## Finding a crystal with a required band gap among crystals that contain aluminium

Here we search 10 crystals that contain aluminium for one with a band gap of 1.58 eV, accepting a deviation of 0.06 eV. The calculations, made one candidate at a time, use PBE+D3(BJ) in VASP 6.6.1. All structures had been relaxed beforehand, using LDA.

Before we begin, we collect the known values of mean atomic mass for all candidates in a table.

| candidate | structure | mean atomic mass (u) |
|---|---|---|
| GaAlP2 | P3m1 | 39.66 |
| SrAlAg2Sb | I4mm | 90.42 |
| AlTlAsP | R3m | 84.31 |
| GaAlAs2 | P-4m2 | 61.64 |
| Al2O3 | C2/m | 20.39 |
| AlInAsP | R3m | 61.92 |
| AlSbAsP | R3m | 63.66 |
| AlCu | C2/m | 45.26 |
| AlCu | CsCl type | 45.26 |
| Al4C3 | R-3m | 20.57 |

For crystals that contain aluminium, earlier results suggest a simple rule: where the mean atomic mass is higher, the band gap is mostly smaller. We let this rule guide the search. A first calculation is made for SrAlAg2Sb. The result is 0.00 eV. We are below the target, so we look for a lower mean atomic mass. The choice falls on AlSbAsP, with 63.66 u, which gives 0.00 eV. This is too low, so we next choose a crystal with a lower mean atomic mass: GaAlP2, whose mean atomic mass is 39.66 u. It gives 1.57 eV. This crystal therefore meets the target of 1.58 eV, and the search is complete. It took three runs.